Our aim is to tune the biaxial strain in the (001) plane until the mean nearest-neighbour distance of SiO2 (rutile) equals 1.776 Å within 0.001 Å, with every step computed using MACE-MPA-0 in MACE. A run is possible at each of -2, -1, 0, +1 and +2 %, and these are the only settings we can use.

A first calculation at 0 % returns 1.779 Å.
The value so far lies above the target. Since one run cannot show the direction to go, we try -2 % next and obtain 1.785 Å.
A straight line through the last two runs reaches the target at about +1.0 %. The nearest available setting is +1 %, and there the result is 1.776 Å.
Since this is within the tolerance, no further runs are needed, and the search ends after three runs.